Which of 12 crystals that contain gold comes to a band gap of 4.1 eV, within 0.1 eV, was determined through successive GLLB-SC calculations in GPAW 26.7.0, one candidate per run. Before the calculations, the structures were relaxed with PBEsol. The candidates are listed below together with their known mean atomic masses.

```
candidate          mean atomic mass (u)
Li3AuS2 (Ibam)                       47
ZrCdAu6Se6 (R3)                     133
RbAuO2 (Cmcm)                        79
CsAuO2 (Cmcm)                        90
NaAuO2 (Cmcm)                        63
K4AgAuSbAs (Cm)                      82
RbAuTe (Pmma)                       137
Rb6CuAuO2 (P-6m2)                    81
RbAu3Se2 (P-3m1)                    139
K2AuBi (Cmcm)                       121
YAuO2 (P6_3/mmc)                     79
ScAuO2 (P6_3/mmc)                    68
```

In earlier results for crystals that contain gold, the band gap mostly falls as the mean atomic mass rises, and this relation guided which candidate came next.

The initial candidate, ZrCdAu6Se6, has a calculated band gap of 1.2 eV.

The result lies below the target, and the search moves to a lower mean atomic mass. For Li3AuS2 (47 u) the calculation yields 4.1 eV.

This crystal is therefore the one that was sought, and the search ended there.